At which biaxial strain in the (0001) plane does the volume per atom of Ti3AlC2 (P6_3/mmc) come to 12.564 Å³, within 0.020 Å³? We determine this with PET-MAD-S 1.6 in UPET. The available settings are -1, -0.5, 0, +0.5 and +1 %, and no others.

We start at −0.5 % and obtain 12.669 Å³. The value so far is too high. Since stretching a crystal usually gives it more volume, the next run moves to −1 %, which gives 12.575 Å³. With this value inside the tolerance, no further run is needed.